A search of crystals of three elements for a chosen band gap

The question is which of 11 crystals of three elements has a band gap of 3.40 eV, within 0.10 eV. The band gap is calculated with PBE in VASP, one candidate at a time. Earlier calculations have already provided the formation energy of every candidate, summarised in the table that follows.

```
candidate  structure  formation energy (eV/atom)
Mn3GaN         Pm-3m                     -0.3182
HfW3O8          C2/m                     -2.1617
Ga2Hg3Pt3         Pm                     -0.1779
NbVS5         Pmn2_1                     -0.5979
MgWO4           P2/c                     -2.4463
Mg6ZnO7         R-3m                     -2.5255
TiBrCl          Fddd                     -1.0321
Cr2CN         P4/mmm                     -0.1313
Ga2AsN        Pmn2_1                     -0.1189
BeGa2O4       P2_1/m                     -2.0731
La3YO6           R-3                     -3.5032
```

Within crystals of three elements, previous results suggest that a higher formation energy usually comes with a smaller band gap, so the formation energy serves as a guide.

First to be calculated is BeGa2O4, which comes out at 2.61 eV. As the result is too low, the search moves to a lower formation energy and takes Mg6ZnO7 (-2.5255 eV/atom), which comes out at 3.33 eV. With this the result falls inside the tolerance, which identifies the crystal that was looked for.